We want the pressure at which Sb2Te2S (Cm) has a lattice parameter c of 9.36 Å, give or take 0.06 Å. The runs below use rev-vdW-DF2 in VASP. The choice is limited to 0, 1.5, 3, 4.5 and 6 GPa, so any answer has to be one of those.

The first run, at 0 GPa, gives 9.53 Å. The value so far is too high. Since pressure usually shortens the lattice parameters, the next setting to try is 1.5 GPa, and that gives 9.25 Å. Neither 0 GPa nor 1.5 GPa is within the tolerance, although the target of 9.36 Å sits between their results and no setting lies between them. The closest result belongs to 1.5 GPa: 9.25 Å. A linear estimate places the target at about 0.9 GPa.